Searching among films with (11-20) faces for a chosen electron affinity

Task: among 12 films with (11-20) faces, locate one whose electron affinity lies within 0.070 eV of 3.853 eV. Each candidate gets its own rev-vdW-DF2 calculation in VASP 6.6.1. We take structures that were relaxed beforehand with r2SCAN, not with the method of these calculations. Below, the table gives each candidate with its band gap from earlier calculations.

| candidate | crystal structure | film | band gap (eV) |
|---|---|---|---|
| In2AsP(11-20) | R3m | 10.6 Å | 0.748 |
| Si3GeSn2(11-20) | P3m1 | 8.2 Å, H-capped | 0.995 |
| ZnCdO2(11-20) | P3m1 | 10.1 Å | 0.635 |
| Si2Ge3Sn(11-20) | P3m1 | 8.1 Å, H-capped | 1.129 |
| ZnCdSe2(11-20) | P3m1 | 4.1 Å | 2.259 |
| Ca2TeSe(11-20) | R3m | 9.5 Å | 2.219 |
| GaInP2(11-20) | P3m1 | 6.0 Å | 1.053 |
| Ga3AlAs4(11-20) | P3m1 | 10.0 Å | 1.276 |
| CdGeO3(11-20) | R-3c | 7.9 Å | 1.005 |
| InSb(11-20) | wurtzite | 4.6 Å | 1.324 |
| GeC5(11-20) | P3m1 | 8.3 Å | 0.503 |
| AlGa2As3(11-20) | P3m1 | 10.0 Å | 0.792 |

Within films with (11-20) faces, earlier results show that a larger band gap mostly means a smaller electron affinity. The search relies on this rule for these crystals only.

We start with GeC5(11-20) and get 4.557 eV.

We need a lower value and turn to GaInP2(11-20), with a larger band gap of 1.053 eV. It returns 4.625 eV.

The value for GaInP2(11-20) drifts away from the target. The band gap guides the search only in part, and we proceed. Since the value is too high, we try InSb(11-20), which has a larger band gap (1.324 eV). Result: 3.823 eV.

Target reached: InSb(11-20) gives 3.823 eV, after three runs.